At which share of Se replaced by Te does the mean nearest-neighbour distance of GeSn2Se6 (single layer) reach 2.81 Å, within 0.01 Å? Calculations with PET-MAD-S 1.6 in UPET 0.3.1 answer this. Only the settings 0, 33.3, 50, 83.3 and 100 % are available for calculation.

The first run, at 100 %, gives 2.90 Å.

No setting lies past the first one, and that first run gives a value that is too high. The search therefore turns to the remaining side and tries 83.3 %, which produces 2.82 Å.

This one is within the tolerance, and the search finishes.